Status of the search among crystals that contain molybdenum for a wanted density of states near the Fermi level

My aim is a crystal among 11 crystals that contain molybdenum with a density of states near the Fermi level of 0.488 states/eV per atom, give or take 0.007 states/eV per atom. I run PBE calculations in VASP for one candidate after another. Earlier calculations already provide the mean nearest-neighbour distance of each candidate. I list these values here.

| candidate | structure | mean nearest-neighbour distance (Å) |
|---|---|---|
| TaMo2 | Fmmm | 2.7274 |
| AlMoN2 | P6_3/mmc | 2.1033 |
| NiMoSiGe | P2_1/m | 2.3574 |
| ZrTi2MoN4 | R3m | 2.1591 |
| Ta2W2Mo | I4mm | 2.7710 |
| TaNbMoP3 | P3m1 | 2.5044 |
| HfW2MoN4 | P-3m1 | 2.2047 |
| W4MoN5 | Cm | 2.1777 |
| Cd3Mo | Cu3Au type | 3.0047 |
| ReMo | R-3m | 2.7929 |
| W4Mo | I4/mmm | 2.7531 |

I used a trend from earlier results for crystals that contain molybdenum. Those with a larger mean nearest-neighbour distance mostly also have a higher density of states near the Fermi level. The first calculation, for TaNbMoP3, gives 0.406 states/eV per atom. Since the result is too low, I moved to W4Mo, whose mean nearest-neighbour distance is larger at 2.7531 Å. The result is 0.487 states/eV per atom. This is the crystal I was looking for, so the search ends after two runs.